This experiment determines, with r2SCAN in VASP, the pressure at which Pt (fcc) has a melting point within 40 K of 2391 K. Melting points come from a machine-learned potential, with a correction to r2SCAN. The available settings are limited to 0, 4, 8 and 16 GPa, and each run uses one of these.

The first run is made at 0 GPa and gives 1533 K. Since the result at the extreme setting was already too low, the search continues on the one remaining side with 8 GPa, which gives 1909 K. A straight line through the last two runs reaches the target at about 18.3 GPa. The nearest available setting is 16 GPa, which gives 2369 K. The result agrees with the target of 2391 K to within the tolerance, so the search is complete after three runs.